## Thickness of a film with (110) faces needed for a chosen electron affinity in LiCl (rock salt)

Goal: find the thickness of a film with (110) faces that gives LiCl (rock salt) an electron affinity of 1.68 eV, to within 0.01 eV. Each run is a PBE+D3(BJ) calculation in ABINIT. Geometries were taken from an earlier relaxation with r2SCAN. The search is limited to 3.6, 5.4, 7.2 and 9 Å. Runs at other settings are not possible.

Starting at 9 Å yields 1.63 eV. After a first run at the end of the range that came out too low, only one direction is left. 5.4 Å gives 1.77 eV.

Between 5.4 Å and 9 Å the value crosses the target. The next run, at 7.2 Å, gives 1.68 eV. This is within the tolerance, so the search ends.